Question: at which thickness of a film with (110) faces does the minimum direct gap of CdF2 (fluorite) reach 3.18 eV, within 0.02 eV? Calculations with LDA in CP2K 2026.2 are used to answer it. Structures used here had been relaxed beforehand with PBEsol. Runs are available only at 3.8, 9.5, 15.2 and 21 Å.

Run 1 was made at 21 Å and gave 2.77 eV. Run one was made at the end of the range and returned too low a value. That leaves settings on one side only. 9.5 Å comes next and gives 2.83 eV. The last step went the right way but not far enough, so 3.8 Å, further on, is next. It gives 3.18 eV. Since this is within tolerance, the search ends after three runs.